This page records a search among 10 crystals that contain zinc for a maximum zone-centre phonon frequency without LO shift of 177 cm⁻¹ (tolerance 20 cm⁻¹). Calculations were done one by one with PBEsol in SIESTA. I collected the volume per atom of the candidates from earlier calculations in this table:

\begin{tabular}{lr}
\hline
candidate & volume per atom (Å³) \\
\hline
ScZn3B (Pm-3m) & 14.09 \\
MgZn2Cd3O6 (P31m) & 13.85 \\
MgZn2HgO4 (P3m1) & 12.90 \\
ZnCd (Fd-3m) & 17.52 \\
SrZnAu5 (I-4m2) & 19.24 \\
Sc2ZnSi (P4/mmm) & 17.48 \\
MgZn (WC type) & 17.44 \\
Zn2PbBi (Pm) & 23.13 \\
ZnCuF4 (Cmmm) & 11.48 \\
BaZn2P2 (P-3m1) & 21.58 \\
\hline
\end{tabular}

I chose the next candidate using a trend from earlier results for crystals that contain zinc: where the volume per atom is larger, the maximum zone-centre phonon frequency without LO shift is mostly lower. I started with MgZn2HgO4, which gives 608 cm⁻¹. That is too high, so next is a crystal with a larger volume per atom: Zn2PbBi, with 23.13 Å³. It gives 183 cm⁻¹. This crystal fits the target within the tolerance, and I stopped the search after two runs.